Finding the share of Se replaced by Te that gives Ge2SeS (Pmn2_1) the wanted lattice parameter b

For Ge2SeS (Pmn2_1), the task is to tune the share of Se replaced by Te until the lattice parameter b is 10.9399 Å to within 0.0100 Å. The calculations were done with rev-vdW-DF2 in Quantum ESPRESSO 7.5. Runs are limited to 0, 25, 50, 75 and 100 %, and no other settings are available.

At 75 %, the first calculation comes out at 11.0044 Å. Too high. With only one point it isn't clear which way to move, so I tried 25 % next and got 10.8820 Å. Drawing a straight line through the last two results puts the target at roughly 49 %. The closest available setting, 50 %, gives 10.9354 Å. That sits within the tolerance of the target, so no further runs are needed. Total: three runs.